AlNi2As (Pmn2_1): volume per atom against biaxial strain in the (001) plane

The goal is a volume per atom of 13.11 Å³ for AlNi2As (Pmn2_1), within 0.01 Å³. The setting varied is the biaxial strain in the (001) plane. Calculations use PET-OMAD-S in UPET 0.3.1. The available settings are limited to -0.8, 0, +0.8 and +1.6 %.

At -0.8 %, the first run gives 12.97 Å³. The value so far is too low. Since stretching a crystal usually gives it more volume, the next setting is taken from the side this points to. That setting is 0 %. It gives 13.02 Å³. Fitting a straight line to the last two runs gives an estimate of +1.44 %. The run is made at +1.6 %, the nearest available setting. The result is 13.11 Å³. This value lies within the tolerance. The search is complete after three runs.